Here 10 crystals of four elements are checked one at a time for a volume per atom of 30.85 Å³, to within 0.60 Å³, using r2SCAN in VASP 6.6.1. The mean atomic mass of each candidate is known in advance and listed here.

```
candidate           mean atomic mass (u)
YAl2GaN4 (P-42m)                    33.6
LaY5Ta2O14 (C2/m)                   53.2
CoPd2PtSi4 (Pm)                     72.4
AlInSbP (Pm)                        73.6
Y4ZrHfO10 (Amm2)                    49.1
Zn3HgSe2S2 (Pmm2)                   77.3
Ti4Ni3IrSi4 (Pm)                    56.0
Hf2SiGeTe8 (Pmmm)                  123.2
ZnSiAsP (P-4)                       49.8
ScCr2CuS4 (P4/mmm)                  42.6
```

In earlier results for crystals of four elements, the volume per atom was mostly larger where the mean atomic mass was higher. This helps decide which candidate to try. First up is CoPd2PtSi4, with a volume per atom of 14.00 Å³. Since the result is too low, we turn to Zn3HgSe2S2, which has a higher mean atomic mass (77.3 u). It gives 22.65 Å³. That is too low, so next is a crystal with a higher mean atomic mass. This is Hf2SiGeTe8, at 123.2 u, and it gives 31.24 Å³. The search ends with Hf2SiGeTe8, at 31.24 Å³, after three runs.